Among 8 crystals of space group C2/m, we search for one with a shear modulus of 18.21 GPa, within 2.00 GPa, calculating each candidate in turn with MACE-MPA-0+D3(BJ) in MACE.

Each candidate's mean nearest-neighbour distance comes from earlier calculations and appears in the table below.

```
candidate,mean nearest-neighbour distance (Å)
HfPt2Se6,2.54
Ce3SnO8,2.27
YAlO3,1.97
Bi4PClO4,2.39
GeSnSe4,2.61
ZrHf4Se10,2.66
GaInS2,2.40
LaTaPb2O6,2.15
```

Earlier data on crystals of space group C2/m suggest that the mean nearest-neighbour distance and the shear modulus move apart: a larger mean nearest-neighbour distance mostly comes with a lower shear modulus. The choice of candidates follows this. The first candidate is YAlO3, and its shear modulus comes out at 75.12 GPa. That is too high, so we pick a crystal with a larger mean nearest-neighbour distance: HfPt2Se6, with 2.54 Å. It gives 18.44 GPa. That matches the target of 18.21 GPa, and the search ends after two runs.